### Searching crystals of three elements for a target density

The target is a density of 13.1 g/cm³, with a tolerance of 0.2 g/cm³. There are 11 crystals of three elements to choose from. Each density comes from a vdW-DF-cx calculation in SIESTA. Below is the mean atomic mass of each candidate, known before the search.

| candidate | structure | mean atomic mass (u) |
|---|---|---|
| Na2MgHg | P6_3/mmc | 67.72 |
| Ni3Ag3Sn2 | Amm2 | 92.14 |
| In2B3N5 | Fmm2 | 33.21 |
| CaZrF6 | Fm-3m | 30.66 |
| ZrTiH2 | Pm | 35.28 |
| ZrVSi2 | Immm | 49.58 |
| Al2CoRu | P4/mmm | 53.49 |
| Ta2VMn | P2/m | 116.94 |
| Ca3SbN | Pm-3m | 51.20 |
| LuYO3 | I4/mcm | 62.37 |
| ZnCu3O4 | Pmm2 | 40.00 |

The choice of candidate relies on earlier results for crystals of three elements. In those results, the density is mostly higher where the mean atomic mass is higher.

The first crystal tried is Ca3SbN, with a density of 3.8 g/cm³.

The result is below the target. The next candidate should have a higher mean atomic mass. That is Ta2VMn, at 116.94 u, which gives 13.0 g/cm³.

This matches the target of 13.1 g/cm³ within the tolerance. The search ends with this crystal.